## Tuning the change in volume per atom of GaIn3As4 (Amm2) by pressure

I need the pressure at which GaIn3As4 (Amm2) has a change in volume per atom of -3.5 %, with a tolerance of 0.4 %. To find it I ran PBE calculations in GPAW at several settings. I can run the calculation at 2, 4, 6 and 8 GPa and at no other setting.

My first setting was 8 GPa, which gives -11.1 %.
I began at one end of the available settings. The value was too low, so the only settings left to try were on one side, and I continued with 6 GPa. It gave -8.9 %.
The straight line through the last two results meets the target at about 1.1 GPa. At 2 GPa, the closest setting, the result is -3.5 %.
This is close enough to the target of -3.5 %, and the search ends after three runs.